Calculations with PBEsol, performed in GPAW 26.7.0, are used to determine the strain along [100] under uniaxial stress at which GaAlAs2 (Cm) attains a density of 4.469 g/cm³, within 0.004 g/cm³. The admissible settings for a run are limited to -1.6, -0.8, 0, +0.8 and +1.6 %.

The first run, at 0 %, gives 4.450 g/cm³. At this stage the result was too low. It is known that stretching a crystal usually lowers its density. Accordingly, the search moved to -0.8 %, where the calculated value was 4.470 g/cm³. As this is within the tolerance of the target value, no further runs were made. The search required two runs. An interpolation between the runs gives about -0.760 % for exactly 4.469 g/cm³.